### Worked example: searching zinc-doped crystals for a given substitution energy

Problem: which of 14 zinc-doped crystals has a substitution energy of 0.606 eV, within 0.100 eV? The substitution energy is calculated for one candidate at a time with r2SCAN in the unnamed plane-wave code. Here are the candidates together with their distance to the site's neighbours, taken from earlier calculations.

\begin{tabular}{lrrr}
\hline
candidate & crystal structure & defect & mean distance to neighbours (Å) \\
\hline
AlGaInP3 & P3m1 & Zn-doped, cell of 24 atoms & 2.3829 \\
Ge3N4 & P6\_3/m & Zn-doped, cell of 42 atoms & 1.9367 \\
SiB3 & Imma & Zn-doped, cell of 64 atoms & 2.0694 \\
Sc6InCd & P-6m2 & Zn-doped, cell of 48 atoms & 3.1331 \\
Cd5HgO6 & C2/m & Zn-doped, cell of 36 atoms & 2.2250 \\
GaInSe3 & R32 & Zn-doped, cell of 30 atoms & 2.6738 \\
CrAl10W & P312 & Zn-doped, cell of 36 atoms & 2.7651 \\
Al2Ga4PN5 & P3m1 & Zn-doped, cell of 48 atoms & 2.0495 \\
GaCuTe2 & I-42d & Zn-doped, cell of 32 atoms & 2.6338 \\
W4Si7Ge & Amm2 & Zn-doped, cell of 36 atoms & 2.6491 \\
NaLi4F5 & I4/mmm & Zn-doped, cell of 50 atoms & 2.2622 \\
AlIn & P4/mmm & Zn-doped, cell of 32 atoms & 2.9976 \\
YGaO3 & Pnma & Zn-doped, cell of 40 atoms & 2.0372 \\
MgHgS2 & Cm & Zn-doped, cell of 32 atoms & 2.3519 \\
\hline
\end{tabular}

For zinc-doped crystals, a larger distance to the site's neighbours mostly goes with a lower substitution energy, as earlier results show. We use this to choose. We begin with Zn-doped GaInSe3 and obtain 0.709 eV. To bring the value down, Zn-doped CrAl10W is calculated (distance to the site's neighbours 2.7651 Å, larger): 0.645 eV. That result matches the target of 0.606 eV, and the search stops after two runs.